A survey of films that contain boron for a prescribed electron affinity

Which of 10 films that contain boron has an electron affinity of 3.04 eV, to within 0.10 eV? To answer this, the electron affinity is calculated with HSE06@PBE in GPAW 26.7.0 for one candidate at a time. The geometries were not optimised in this step, having previously been relaxed with r2SCAN.

The band gap of each candidate is known from earlier calculations and is listed below.

| candidate | crystal structure | film | band gap (eV) |
|---|---|---|---|
| LiBO2(010) | P2_1/c | 6.6 Å | 6.828 |
| AlGaBAs3(11-20) | P3m1 | 9.6 Å | 1.204 |
| BN(110) | zinc blende | 3.8 Å | 1.946 |
| BSbO4(100) | I-4 | 9.6 Å | 4.461 |
| GaB2N3(100) | Imm2 | 5.4 Å | 3.639 |
| AlBPN(11-20) | P3m1 | 6.3 Å | 2.772 |
| B4PN3(010) | Cm | 6.8 Å | 2.373 |
| NaBF4(100) | Cmcm | 10.2 Å | 10.150 |
| Al2B3As5(100) | C2 | 8.2 Å | 1.246 |
| TlBS3(010) | P2_1/c | 11.8 Å | 2.858 |

Earlier results for films that contain boron show that those with a larger band gap mostly have a smaller electron affinity, and this guides the choice of candidates.

LiBO2(010) is calculated first and gives 0.89 eV.

To raise the result, the search moves to a smaller band gap, selecting B4PN3(010) (2.373 eV). The value obtained is 4.02 eV.

On a linear estimate, the target should be met at a band gap near 3.768 eV. GaB2N3(100), with a band gap of 3.639 eV, is the nearest of the remaining crystals and gives 3.09 eV.

This identifies the crystal sought, and the search concludes after three runs.